### Finding the biaxial strain in the (001) plane that gives GaP (zinc blende) its target volume per atom

The question for GaP (zinc blende) is at which biaxial strain in the (001) plane its volume per atom reaches 20.278 Å³, within 0.030 Å³. We answer it with PBEsol calculations in VASP 6.6.1. Keep in mind that the calculations can only be done at -1, 0, +1 and +2 %.

At 0 %, the first result is 20.071 Å³. So far the result is too low. We know that stretching a crystal usually gives it more volume, so that points to +2 % as the next setting. It gives 20.505 Å³.

A linear estimate from the last two points puts the target near +1.0 %, so we run the closest setting, +1 %, and get 20.289 Å³. That is inside the tolerance, so the search stops here after three runs.